Search over biaxial strain in the (0001) plane for a set mean nearest-neighbour distance in Si2Ge3C (P3m1)

Calculations with PBE, run in VASP, are used to find the biaxial strain in the (0001) plane at which Si2Ge3C (P3m1) has a mean nearest-neighbour distance of 2.2104 Å to within 0.0007 Å. Calculations are restricted to -1.5, -1, -0.5 and 0 %, with no values in between.

Starting at -0.5 % gives 2.2056 Å.

So far the value is too low. It is known that stretching a crystal usually moves its atoms apart. Accordingly, 0 % is tried next and gives 2.2108 Å.

The result is close enough to the target, and no further runs are needed.

By interpolation between the runs, the setting for exactly 2.2104 Å is about -0.038 %.